BN (single layer): finding the strain along a shortest lattice vector under uniaxial stress that gives the wanted minimum direct gap

Here we look for a strain along a shortest lattice vector under uniaxial stress that brings the minimum direct gap of BN (single layer) to 4.551 eV. The tolerance is 0.007 eV. The runs use LDA in GPAW 26.7.0. The calculations can be done at -2.4, -1.2, 0, +1.2 and +2.4 %. No other settings are available.

The first run, at 0 %, gives 4.616 eV. The result is too high. To see which way to go, we need a second run. At -2.4 % we get 4.683 eV.

From the last two runs, a linear estimate puts the target at about +2.3 %. We take +2.4 %, the closest available. It gives 4.549 eV. The search ends here, after three runs, since this result meets the target within the tolerance.